## Thickness of a film with (010) faces needed to reach a target density of states near the Fermi level in VWO4 (Cmmm)

For VWO4 (Cmmm), the question is which thickness of a film with (010) faces gives a density of states near the Fermi level of 0.483 states/eV per atom, within 0.008 states/eV per atom. Calculations with PBE, run in Quantum ESPRESSO, are used to answer it. Calculations are available only at the following settings: 3.4, 6.9, 10.3 and 13.7 Å.

We begin at 13.7 Å, where the calculation gives 0.455 states/eV per atom. Run one used an extreme setting and fell short of the target. With only one direction left to try, 10.3 Å came next and gave 0.478 states/eV per atom. This is close enough to 0.483 states/eV per atom to stop, after two runs in total.